# Choice of biaxial strain in the (0001) plane for a target in-plane stress of LaYAl2O6 (R32)

For LaYAl2O6 (R32), the biaxial strain in the (0001) plane giving an in-plane stress of -4.2 GPa (within 0.9 GPa) is determined by PET-MAD-S 1.6 calculations in UPET 0.3.1. The available settings are limited to -2, -1, +1 and +2 %.

We start at +1 % and obtain 4.4 GPa. The result so far is too high. The search continues on the side indicated by the fact that more stretching needs more tensile stress, with -2 % giving -10.0 GPa.

Fitting a straight line to the last two runs puts the target near -0.8 %. At -1 %, the nearest available setting, the result is -4.8 GPa. This lies within the tolerance, and the search is complete.